For LaFeNi4 (P-6m2), the aim is a volume per atom of 13.7 Å³ within 0.1 Å³, reached by varying the biaxial strain in the (11-20) plane. The runs use PBEsol in VASP 6.6.1. Runs can be carried out at -1.2, 0, +1.2 and +2.4 %, and at no other setting.

A first calculation at 0 % yields 13.9 Å³. Physical reasoning fixes the next step. The present value is too high, and stretching a crystal usually gives it more volume, so the search continues with -1.2 %, giving 13.7 Å³. The result therefore matches the target of 13.7 Å³ within the tolerance, and no further runs are needed.